# Worked solution: a target band gap among crystals that contain calcium

Problem: which of 13 crystals that contain calcium has a band gap of 3.94 eV, within 0.20 eV? I calculate the band gap with PBE in GPAW, one candidate at a time.

I start from the formation energies found in earlier calculations, listed here for each candidate.

```
candidate     structure  formation energy (eV/atom)
Rb2SrCaBr6       P2_1/c                     −2.0790
SrCaTi2O6          Pmm2                     −3.0974
Ba3CaNb2O9        P-3m1                     −2.9549
Ca2ZnGe            Fmmm                     −0.4242
Ca2NCl            P-3m1                     −1.4917
Ca3Ag3As2P        P-62m                     −0.7768
NaCaLaI6           P312                     −1.6184
CaMg3F8           Pm-3m                     −3.4562
Ca2Mg4Bi3As          Cm                     −0.6326
CaBeS4           P2_1/c                     −0.7843
Sr2Ca2AsPBr2     I4/mmm                     −1.4895
Ca4Cu2PbBi         R-3m                     −0.4089
CaZnF4           I4_1/a                     −3.0939
```

Among crystals that contain calcium, a higher formation energy has mostly gone with a smaller band gap in earlier results, and this guides my choice.

1. My first choice is CaZnF4, which gives 5.12 eV.
2. Too high. I move to a higher formation energy and choose Rb2SrCaBr6 (−2.0790 eV/atom), which gives 4.50 eV.
3. Linear estimate: a formation energy of about −1.1623 eV/atom. Among the remaining crystals Sr2Ca2AsPBr2 is closest, with −1.4895 eV/atom, and I find 0.00 eV.
4. Too low. I move to a lower formation energy and choose NaCaLaI6 (−1.6184 eV/atom), which gives 2.83 eV.

After four runs, the results and the rule that guided the search place the wanted crystal at a formation energy between −2.0790 eV/atom and −1.6184 eV/atom. None of the candidates I have not yet tried has a formation energy in that range, so the search ends without a match. The closest result I obtained was that of Rb2SrCaBr6, at 4.50 eV.